Target: a transverse speed of sound of 4.45 km/s, within 0.10 km/s. Candidates: 13 crystals that contain gallium. Each is calculated in turn with PET-OMAD-S+D3(BJ) in UPET.

The mean nearest-neighbour distance of each candidate is known from earlier calculations. The table lists them.

```
candidate      structure  mean nearest-neighbour distance (Å)
Al2GaInSb4            P1                                2.643
GaInN2              R-3m                                2.173
Al3Ga2InAs3P3         Cm                                2.378
Sc2AlGaN4           P3m1                                1.961
Sc2Ga3InN6         P-3m1                                2.153
Ga2In3AsP4          Imm2                                2.431
Ga3In2P5             R3m                                2.381
Sc2AlGa2N5           R3m                                2.116
AlGa2N3            I-4m2                                1.910
Al3GaB2N6             Cm                                1.701
Zn3GaBN4              Cc                                1.745
Ga5In2P7             R3m                                2.356
Ga3AlN4             P3m1                                1.914
```

For crystals that contain gallium, earlier results indicate that the transverse speed of sound is mostly lower where the mean nearest-neighbour distance is larger. The search uses this to decide which candidate to try.

Ga5In2P7 is calculated first. It gives 2.92 km/s. That is too low. So the next candidate has a smaller mean nearest-neighbour distance: Sc2AlGaN4, with 1.961 Å. It gives 3.78 km/s. Below the target. A smaller mean nearest-neighbour distance is needed, so Al3GaB2N6 comes next, with 1.701 Å. Its result is 5.92 km/s. Linear estimate: a mean nearest-neighbour distance of about 1.880 Å. Nearest remaining candidate: AlGa2N3, with 1.910 Å. Result: 4.43 km/s. This crystal meets the target. Done.